For TaVO5 (P2_1/m), the pressure that gives a volume per atom of 12.94 Å³ within 0.02 Å³ is determined with PET-OMat-S, using UPET 0.3.1. The available settings are limited to 0, 1.5, 3, 4.5 and 6 GPa.

A first run is made at 0 GPa and gives 13.33 Å³. Because pressure lowers the volume per atom, and the value so far is too high, the search was moved to 3 GPa. A value of 13.06 Å³ was found. From a straight line through the two most recent results, the target is expected near 4.3 GPa. At 4.5 GPa, the closest available setting, 12.95 Å³ is obtained. The tolerance is met, and the search is concluded after three runs.